The task is to find the biaxial strain in the (001) plane that brings the strain normal to the plane of Mg2CdHgTe4 (Cm) to -2.0 %, within 0.2 %. Calculations with PBEsol in Quantum ESPRESSO answer it. At present the workflow accepts just the settings -1.5, -0.75, +0.75 and +1.5 %.

We begin with a run at -1.5 %, which gives 1.8 %. The result so far is too high. Since a crystal that is stretched in a plane usually gets thinner across it, the search moves to -0.75 %, which gives 0.9 %. Drawing a straight line through the last two results, we expect the target at about +1.67 %. The closest setting we can use is +1.5 %, which gives -1.9 %. That meets the tolerance, and the search for -2.0 % ends here.

For reference, the table below gives each run described so far, in the order of execution.

| strain (%) | normal strain (%) |
|---|---|
| -1.5 | 1.8 |
| -0.75 | 0.9 |
| 1.5 | -1.9 |